## The effective hole mass of crystals of space group P2/m: a search for a target value

The task is to find a crystal with an effective hole mass of 1.21 mₑ among 10 crystals of space group P2/m. A result within 0.06 mₑ counts. We run PBE in FLEUR MaX-R8.1, one candidate at a time. From earlier calculations, we have the following values of band gap.

```
candidate  band gap (eV)
Mg7ZnO8              3.6
Sc2AlGaN4            1.1
YSc2AlN4             0.3
AlInCu2O4            0.9
HfSi3O8              1.8
Mg2ZnGeO4            1.6
Sc7InN8              0.4
Si3GeO8              3.5
YScAlGaN4            0.7
LaSc2AlN4            0.4
```

Among crystals of space group P2/m, a larger band gap mostly goes with a larger effective hole mass. This guides our choice.

The first candidate is YScAlGaN4. Its effective hole mass comes out at 0.26 mₑ. With the result below the target, the search moved to HfSi3O8, whose band gap is larger at 1.8 eV, and obtained 1.71 mₑ. Fit a straight line to the last two points. The target falls at a band gap of roughly 1.4 eV. We pick Mg2ZnGeO4 (1.6 eV), the nearest one left. We get 1.27 mₑ. This crystal meets the target, 1.21 mₑ, and we stop after three runs.